Which of 10 crystals that contain zinc has a lattice thermal conductivity at 300 K of 10.1 W/(m K), within 0.6 W/(m K)? To find out, we calculate the lattice thermal conductivity at 300 K with PET-OMat-S in UPET 0.3.1, one candidate at a time. The table below lists the Debye temperature for each candidate, taken from earlier calculations.

<table>
<tr><th>candidate</th><th>structure</th><th>elastic Debye temperature (K)</th></tr>
<tr><td>Mg2ZnCdO4</td><td>R-3m</td><td>536.0</td></tr>
<tr><td>Zn3TeS2</td><td>I-4m2</td><td>279.4</td></tr>
<tr><td>Mg2ZnCdO4</td><td>P3m1</td><td>410.0</td></tr>
<tr><td>Zn5Te4Se</td><td>R3m</td><td>215.2</td></tr>
<tr><td>Zn5CdSe2S4</td><td>P3m1</td><td>292.2</td></tr>
<tr><td>ZnBeS2</td><td>P6_3mc</td><td>469.1</td></tr>
<tr><td>Mg2ZnCdSe4</td><td>P3m1</td><td>226.8</td></tr>
<tr><td>Mg2ZnCdS4</td><td>P3m1</td><td>298.6</td></tr>
<tr><td>Mg2ZnCdTe4</td><td>P3m1</td><td>180.9</td></tr>
<tr><td>MgZn5Se2S4</td><td>P3m1</td><td>311.9</td></tr>
</table>

For crystals that contain zinc, earlier results show that the Debye temperature and the lattice thermal conductivity at 300 K mostly rise together, so that a higher Debye temperature goes with a higher lattice thermal conductivity at 300 K. We used this trend to pick the next candidate.

1. We begin the search with ZnBeS2 and obtain a lattice thermal conductivity at 300 K of 22.7 W/(m K).
2. The result is above the target. Following the rule of thumb, we turn to a lower Debye temperature and try Mg2ZnCdSe4 (226.8 K), which gives 5.3 W/(m K).
3. If the result changes linearly with the Debye temperature through the last two points, the target lies at about 293.6 K. We therefore take Zn5CdSe2S4, whose Debye temperature of 292.2 K is the closest left, and get 7.3 W/(m K).
4. A straight line through the last two results puts the target at a Debye temperature of about 383.8 K. Of the candidates left, Mg2ZnCdO4 (P3m1) comes nearest, with 410.0 K, and it gives 19.8 W/(m K).
5. From a linear estimate based on the last two results, a Debye temperature of about 318.6 K should reach the target. The best match left is MgZn5Se2S4, at 311.9 K, which gives 10.3 W/(m K).

So this is the crystal that was sought, and the search ends at this point.